### Search among crystals of three elements by band gap

Using CP2K and PBE+D3(BJ), the band gap of 15 crystals of three elements is calculated one candidate at a time until a value of 3.30 eV within 0.20 eV is found. The calculations were performed on structures relaxed in advance with PBEsol. For every candidate, the mean atomic mass is available in advance, as listed here.

\begin{tabular}{lrr}
\hline
candidate & structure & mean atomic mass (u) \\
\hline
AlB2N3 & I-4m2 & 15.10 \\
Lu2MgS4 & spinel & 71.78 \\
CuAsS & Pnma & 56.84 \\
MgZn2O3 & P3m1 & 33.84 \\
LaTeF & P4/nmm & 95.17 \\
CuAg5Sn2 & Pm & 105.04 \\
Mg3ZnO4 & C2/m & 25.29 \\
Cd2P3I & C2/c & 74.11 \\
BaZn2Sn2 & P4/nmm & 101.10 \\
MgZn5O6 & C2 & 37.27 \\
ZnCd7Se8 & P3m1 & 92.75 \\
Ga3InP4 & P3m1 & 55.99 \\
LiAg2Sn & Heusler & 85.35 \\
Li4HCl3 & Pm-3m & 16.89 \\
NaLiCl2 & R-3m & 25.21 \\
\hline
\end{tabular}

The choice is guided by earlier results for crystals of three elements, in which a higher mean atomic mass mostly came with a smaller band gap. The search starts with CuAsS, which gives 0.00 eV. With the result too low, AlB2N3 is calculated next, as its mean atomic mass of 15.10 u is lower. The value obtained is 3.20 eV. The crystal sought is thereby found, and no further candidates are examined.